## Search over biaxial strain in the (001) plane for a prescribed basal-plane Drude plasma energy in TiAl (P4/mmm)

The aim is to find the biaxial strain in the (001) plane at which the basal-plane Drude plasma energy of TiAl (P4/mmm) equals 4.902 eV to within 0.020 eV. Calculations were performed with PBE in VASP. Calculations are available only at -1.5, 0, +1.5 and +3 %.

The initial calculation at +3 % yields 4.827 eV.

An end setting was used first and its value is too low. Only one side is left to search, and 0 % comes next, with 5.019 eV.

A linear estimate based on the last two runs gives about +1.8 %. Of the available settings, +1.5 % is closest. It yields 4.893 eV.

This value lies within the tolerance of the target, and the search stops here.